Our aim is to find the strain along [0001] under uniaxial stress at which ZnS (P6_3mc) has a mean nearest-neighbour distance of 2.348 Å, within 0.001 Å. To this end we carry out a series of SevenNet-0 calculations in SevenNet. The only settings at which we can run the calculation are -2.4, -1.2, 0, +1.2 and +2.4 %.

The search opens with a run at 0 %, which gives 2.360 Å. To correct a value that is too high, we use the fact that stretching a crystal usually moves its atoms apart. It points to −1.2 % as the next setting, for which we find 2.348 Å. Since this is within the tolerance of the target, the search ends at this point.